# Screening of crystals of space group I-4m2 that contain phosphorus for a target bulk modulus

The task is to find, among 15 crystals of space group I-4m2 that contain phosphorus, one with a bulk modulus of 79.92 GPa within 1.00 GPa. Candidates are calculated one by one with PET-OMAD-S in UPET.

Earlier calculations give the formation energy of each candidate:

| candidate | formation energy (eV/atom) |
|---|---|
| AlIn2As2P | -0.270 |
| In3SbP2 | -0.126 |
| AlB2AsP2 | -0.182 |
| AlIn2Sb2P | -0.108 |
| AlGa2In2P5 | -0.335 |
| In5Sb2P3 | -0.114 |
| Ga3BiP2 | -0.174 |
| GaIn2Sb2P | -0.106 |
| In2BBi2P | 0.323 |
| AlGaSbP | -0.241 |
| AlIn2Bi2P | 0.029 |
| AlGa2P3 | -0.456 |
| Al5SbAs2P2 | -0.395 |
| Ga3AsP2 | -0.367 |
| GaIn2P3 | -0.250 |

The search is guided by a trend seen in earlier results for crystals of space group I-4m2 that contain phosphorus: where the formation energy is higher, the bulk modulus is mostly lower. For the first candidate, AlGa2In2P5, the bulk modulus comes out as 73.27 GPa. The value is too low. With a lower formation energy of -0.367 eV/atom, Ga3AsP2 is next and gives 73.20 GPa. The rule of thumb fails for Ga3AsP2, whose result moved away from the target. The formation energy does not settle the matter alone. To raise the result, a crystal with a lower formation energy is taken: AlGa2P3 (-0.456 eV/atom). Its result is 79.85 GPa. This is the crystal that was looked for, and the search stops here.